Which share of Sn replaced by Si brings the maximum zone-centre vibration frequency of YMn6Ge2Sn4 (P6/mmm) to 308.1 cm⁻¹, within 7.0 cm⁻¹? MACE-MPA-0 calculations in MACE 0.3.16 are made at several settings to find out. The available settings are limited to 25, 50, 75 and 100 %.

A first calculation at 75 % yields 344.7 cm⁻¹. With the result too high and only one run so far, a second is made at 50 %: 307.4 cm⁻¹.

This meets the target of 308.1 cm⁻¹ within the tolerance, and the search stops after two runs. Interpolation between the results gives about 50.5 % for exactly 308.1 cm⁻¹.